The aim is to find which of 14 crystals that contain phosphorus has a band gap of 0.58 eV, to within 0.08 eV. The band gap is calculated with HSE06 in PySCF 2.15.1, one candidate at a time. The geometries were taken from an earlier relaxation with r2SCAN. The table below gives the known mean atomic mass of each candidate.

```
candidate    structure  mean atomic mass (u)
AlInAsP           P3m1                    62
TaNb3P4             Cm                    73
Al4PN3              Pm                    23
Al2Ga2PN3           Pm                    33
K4Ag2AsP          Amm2                    60
InP           wurtzite                    73
AlInSbP            R3m                    74
K3P           P6_3/mmc                    37
AlInBiP           P3m1                    95
BP         zinc blende                    21
BP            wurtzite                    21
ZrPN3             Amm2                    33
Li3P          P6_3/mmc                    13
CdSnAsP     I2_12_12_1                    84
```

In earlier results for crystals that contain phosphorus, a smaller band gap was mostly found where the mean atomic mass was higher. This relation, limited to crystals that contain phosphorus, is used to select candidates.

1. For K4Ag2AsP, the first candidate, the band gap comes out at 1.64 eV.
2. The result is above the target, which points to a crystal with a higher mean atomic mass. AlInBiP, whose mean atomic mass is 95 u, gives 0.00 eV.
3. Joining the last two results by a straight line gives a mean atomic mass of about 83 u for the target. CdSnAsP, with 84 u, is the closest of those remaining and gives 0.58 eV.

This crystal matches the target within the tolerance and is the one sought.